This search looks for the biaxial strain in the (001) plane at which Ba2SnPbO6 (Fm-3m) has a maximum zone-centre phonon frequency without LO shift of 730.0 cm⁻¹, within 3.0 cm⁻¹. Each run uses PET-MAD-S 1.6+D3(BJ) in UPET. Runs are available only at -2, -1, 0, +1 and +2 %.

At -2 %, the first run gives 771.0 cm⁻¹. The starting setting was the most extreme one available. Its value exceeded the target. Settings on the far side do not exist, so the search moved the other way. With -1 %, the value is 748.5 cm⁻¹. A straight line through the last two results meets the target near -0.2 %. The run at 0 % gives 730.9 cm⁻¹. The target of 730.0 cm⁻¹ is reached within the tolerance. The search ends here after three runs.